**Finding a crystal with a set elastic constant C11 among crystals that contain boron**

The target is an elastic constant C11 of 307.11 GPa, within 20.00 GPa. The candidates are 12 crystals that contain boron. Each run uses LDA in CP2K 2026.2 on one candidate.

The table shows the formation energy for each candidate. These values were obtained in earlier calculations.

```
candidate    structure  formation energy (eV/atom)
BPS4               I-4                      -0.442
BN         zinc blende                      -1.644
B4PN3            P-6m2                      -0.468
GaBSb2            P3m1                       0.294
Al3BP2N2         P-4m2                      -0.940
BP            wurtzite                      -0.465
InBAsP            P3m1                       0.146
BP               P-6m2                       0.010
B2AsN             P3m1                      -0.060
InBAsN            P3m1                      -0.210
AlB2AsP2         I-4m2                      -0.204
In3BN4           P-43m                      -0.256
```

The choice of candidates is guided by earlier results. For crystals that contain boron, those with a higher formation energy mostly have a lower elastic constant C11. The first candidate is BPS4. Its elastic constant C11 comes out as 88.15 GPa. The target is higher than this. A lower formation energy is needed. Al3BP2N2, with -0.940 eV/atom, yields 313.41 GPa. The result matches the target of 307.11 GPa within the tolerance. The search ends with this crystal.